## Determination of the strain along [11-20] under uniaxial stress that gives Si3Sn (R3m) a prescribed volume per atom

For Si3Sn (R3m), the strain along [11-20] under uniaxial stress is sought at which the volume per atom equals 23.389 Å³, within 0.009 Å³. Calculations with PBEsol, carried out in VASP, provide the answer. It should be understood that results can be obtained solely at 0, +0.5, +1 and +1.5 %.

A first calculation at 0 % yields 23.329 Å³. The value obtained so far is too low. Since stretching a crystal usually gives it more volume, the next run is made at +1 %, which gives 23.448 Å³.

A straight line through the last two runs reaches the target at about +0.50 %. The nearest available setting is +0.5 %, which gives 23.393 Å³. This result agrees with the target of 23.389 Å³ within the tolerance, and the search ends after three runs.

All runs discussed in this entry are summarised in the table below, in chronological order.

```
strain (%)  volume per atom (Å³)
0                         23.329
1                         23.448
0.5                       23.393
```